**BaZrS3 (Pnma): determination of the biaxial strain in the (010) plane that yields a target volume per atom**

The target is a volume per atom of 24.93 Å³ for BaZrS3 (Pnma), with an accepted deviation of 0.06 Å³. The required biaxial strain in the (010) plane is found from a series of PET-OMat-S calculations in UPET. No setting other than -4.5, -3, -1.5 and 0 % can be used in a run.

The search is started at 0 %, where 25.41 Å³ is found.

The value obtained so far is too high. Since stretching a crystal usually gives it more volume, the next run is made with -1.5 %, which gives 24.94 Å³.

This result is accepted as within the tolerance, and the search is concluded.